Which of 10 crystals that contain tin has a band gap of 2.20 eV, within 0.20 eV? The band gap is calculated with HSE06 in VASP 6.6.1, one candidate at a time. The crystal structures had been relaxed beforehand with PBEsol. The candidates and their known mean atomic mass are as follows.

| candidate | structure | mean atomic mass (u) |
|---|---|---|
| Ba3ZrSn2O9 | P-3m1 | 59.0 |
| HfTiSn2O6 | P4/mmm | 56.0 |
| HfSn3O8 | Cmmm | 55.2 |
| Ge3SnSe8 | C2 | 80.7 |
| TiSnPb2O6 | Pmm2 | 67.7 |
| Sn2CO6 | C222 | 38.4 |
| Si2SnO6 | C222 | 30.1 |
| SnPb4S5 | I4/mmm | 110.8 |
| Cs2SnPbBr6 | P4/mmm | 107.1 |
| GeSnTe2 | C2 | 111.6 |

In earlier results for crystals that contain tin, the band gap is mostly smaller when the mean atomic mass is higher. This relation is used to select the next candidate. The calculation for Si2SnO6, chosen first, gives a band gap of 5.13 eV. Too high. Moving to a higher mean atomic mass, the next candidate is Ge3SnSe8 (80.7 u), with a result of 2.23 eV. The result agrees with the target of 2.20 eV within the tolerance. The search ends with this crystal.